Setting the volume per atom of NiCu3Ag2Sn2 (R3m) by adjusting the pressure

This page records a search for the pressure at which the volume per atom of NiCu3Ag2Sn2 (R3m) comes to 15.461 Å³, with a tolerance of 0.030 Å³. All runs use PBE in the unnamed code. We can run calculations at 0, 1.5, 3 and 4.5 GPa and at no other settings.

A first calculation at 0 GPa yields 16.103 Å³. The value so far is too high. Since pressure lowers the volume per atom, the next run moves to 1.5 GPa, which gives 15.865 Å³. From a straight line through the last two runs, the target should lie near 4.0 GPa. A run at 4.5 GPa, the nearest setting on offer, gives 15.453 Å³. That is within the tolerance, and the search is complete.